We want to find, among 13 crystals that contain scandium, one with a Young's modulus of 140.3 GPa, give or take 10.0 GPa. I calculate the Young's modulus with MACE-MPA-0 in MACE for one candidate after the other. The table below lists the volume per atom for each candidate, taken from earlier calculations.

| candidate | structure | volume per atom (Å³) |
|---|---|---|
| Mg2Sc6C | Fm-3m | 21.990 |
| Sc2CN | P4/mmm | 12.345 |
| ScAuSn | P6_3/mmc | 20.852 |
| YSc2InN4 | I4/mmm | 12.710 |
| ScIn3 | Cu3Au type | 23.332 |
| Sc2AlN3 | P-3m1 | 10.506 |
| Sc2Si2O7 | C2/m | 11.869 |
| SrSc4PbO8 | Amm2 | 13.101 |
| ScAl3In2N6 | P3m1 | 13.018 |
| ScGa3In4N8 | Pm | 14.226 |
| ScGaIn6O12 | R3 | 12.653 |
| LuScAl2O6 | Fm-3m | 9.696 |
| BaSc2SnO6 | R3 | 13.929 |

For crystals that contain scandium, earlier results suggest that the volume per atom and the Young's modulus mostly move in opposite directions: a larger volume per atom tends to mean a lower Young's modulus. I chose the candidates with this in mind.

1. First came ScIn3. Its Young's modulus came out at 66.0 GPa.
2. Too low, so the search moved to a smaller volume per atom. The next candidate, Mg2Sc6C with 21.990 Å³, gave 71.5 GPa.
3. The value is too low, so the next choice was ScGa3In4N8, whose volume per atom is smaller at 14.226 Å³. It came out at 146.8 GPa.

That matches the target of 140.3 GPa within the tolerance, so this is the crystal I was looking for. It took three runs to find it.